### Finding a wanted defect formation energy among tungsten vacancies

The search covers 15 tungsten vacancies, with the goal of a defect formation energy of 5.2 eV to within 0.2 eV. Candidates are calculated one by one with PBE+D3(BJ) as implemented in the unnamed code.

Values of the maximum shift of a host atom for the candidates are known from earlier calculations and are collected below.

```
candidate  crystal structure                                                                             defect  max. shift of a host atom (Å)
VWSe2S2                 P3m1                                                        W vacancy, cell of 23 atoms                            0.1
WS2                 P6_3/mmc              W vacancy, +2.4% biaxial strain in the (0001) plane, cell of 23 atoms                            0.1
WMoSe2S2                  Cm                                                        W vacancy, cell of 35 atoms                            0.1
NbWTeSe3                P3m1                                                        W vacancy, cell of 23 atoms                            0.1
WMoTe4                P2_1/m                                                        W vacancy, cell of 23 atoms                            0.4
ReW2MoS8                Pmm2                                          W vacancy (site 1 of 2), cell of 23 atoms                            0.1
NbW2MoS8                Pmm2                                          W vacancy (site 2 of 2), cell of 23 atoms                            0.1
WMoS2O2                P-6m2                                                        W vacancy, cell of 23 atoms                            0.1
W2SeS3                  P3m1  W vacancy (next to 6 S), +1% biaxial strain in the (0001) plane, cell of 23 atoms                            0.1
W4SeS7                  P3m1                                          W vacancy (site 4 of 4), cell of 47 atoms                            0.1
NbWSe2S2                P3m1                                                        W vacancy, cell of 23 atoms                            0.1
VWS4                   P-6m2                                                        W vacancy, cell of 23 atoms                            0.1
W3MoTe4S4                 Pm                           W vacancy (next to 2 Mo, 1 S and 5 Te), cell of 23 atoms                            0.4
WMoSe4                 P-6m2                                                        W vacancy, cell of 23 atoms                            0.1
NbWS4                  P-6m2                                                        W vacancy, cell of 23 atoms                            0.1
```

Earlier results for tungsten vacancies indicate that the maximum shift of a host atom and the defect formation energy mostly move in opposite directions. Candidates with a larger maximum shift of a host atom are therefore expected to have a lower defect formation energy.

1. For the first candidate, the W vacancy in WMoTe4, the calculated defect formation energy is 1.8 eV.
2. Since the result is below the target, a crystal with a smaller maximum shift of a host atom is chosen next. This is the W vacancy in VWSe2S2, whose maximum shift of a host atom is 0.1 Å, and its result is 5.3 eV.

This crystal meets the target of 5.2 eV within the tolerance, and the search ends after two runs.